**Films with (100) faces: selection by ionisation energy**

Which of 11 films with (100) faces has an ionisation energy of 6.2 eV, within 0.1 eV? To answer this, the ionisation energy is calculated for one candidate at a time with PBE in GPAW 26.7.0.

Values of the band gap, taken from earlier calculations, are shown for every candidate in the table.

| candidate | crystal structure | film | band gap (eV) |
|---|---|---|---|
| TiBrCl(100) | P4/nmm | 4.6 Å | 0.297 |
| LiAg3Cl4(100) | C2/m | 6.4 Å | 2.030 |
| CuSbS2(100) | Pnma | 9.2 Å | 0.358 |
| TiSnAs2Te2(100) | Imm2 | 3.6 Å | 0.632 |
| SnO2(100) | rutile | 7.2 Å | 1.600 |
| In2SbAs(100) | Pmn2_1 | 9.1 Å | 0.737 |
| PdSeS(100) | Pca2_1 | 8.8 Å | 0.674 |
| Mg5CdO6(100) | C2/m | 13.9 Å | 1.091 |
| GaB2As3(100) | Imm2 | 3.6 Å | 1.388 |
| HfTiO4(100) | Pmn2_1 | 3.9 Å | 4.256 |
| TeSe(100) | C2 | 16.5 Å | 0.613 |

Among films with (100) faces, a larger band gap has mostly gone with a higher ionisation energy in earlier results. The choice of candidate follows this. For the first candidate, GaB2As3(100), the ionisation energy comes out as 5.3 eV. Because the last result is too low, LiAg3Cl4(100) is chosen next for its larger band gap, 2.030 eV. It yields 5.9 eV. The value is below the target. Moving to a larger band gap, the search turns to HfTiO4(100) (4.256 eV), which gives 7.6 eV. The search ended without a match. Based on the results gathered and the rule that guided the search, the wanted crystal was expected to have a band gap between 2.030 eV and 4.256 eV, yet none of the untried candidates fell within that range. The closest result was that of LiAg3Cl4(100), at 5.9 eV.